**Looking for the right band gap among crystals of space group Cmc2_1**

The search is for one of 14 crystals of space group Cmc2_1 with a band gap of 2.2 eV, give or take 0.1 eV. Each candidate is calculated in turn with LDA in VASP 6.6.1. The structures themselves were not relaxed in these calculations. That step had been done earlier with r2SCAN. To guide the search, the mean atomic mass of each candidate is listed below:

```
candidate,mean atomic mass (u)
BaZnF4,46.5
ScIn2N3,52.8
Zn3Se2S,64.4
MoAsP,67.3
Ga3AsN2,52.0
LaTaO4,64.0
ScTaO4,48.3
NbBiO4,61.0
TaAlO4,45.3
Al2GaN3,27.6
BaSrCuP2,70.1
WAs2,111.2
MoP2,52.6
Hf3CoNiSi3,92.2
```

The choice is guided by a pattern seen earlier in crystals of space group Cmc2_1. Those whose mean atomic mass is higher mostly have a smaller band gap. First up is TaAlO4, and its band gap is 3.2 eV. The result is above the target, so we turn to a crystal with a higher mean atomic mass, namely NbBiO4 (61.0 u), which gives 2.2 eV. So this is the crystal we set out to find, and it took two runs to get there.